### A worked example: pressure and the density of InCuAg2Au (R3m)

For InCuAg2Au (R3m), we look for the pressure that gives a density of 11.867 g/cm³ (within 0.030 g/cm³). Calculations with PET-MAD-S 1.6 in UPET will tell us. Keep in mind that we cannot pick any setting we like. Runs exist for 0, 2, 4 and 6 GPa and nothing else.

We start at 0 GPa. The result is 11.186 g/cm³. We are too low at the moment. Recall that pressure raises the density. This points us to 4 GPa, which gives 11.657 g/cm³. Fit a straight line to the last two points. The target falls at roughly 5.8 GPa. So we run at 6 GPa, the nearest setting. We get 11.867 g/cm³. That is within the tolerance, so the search ends.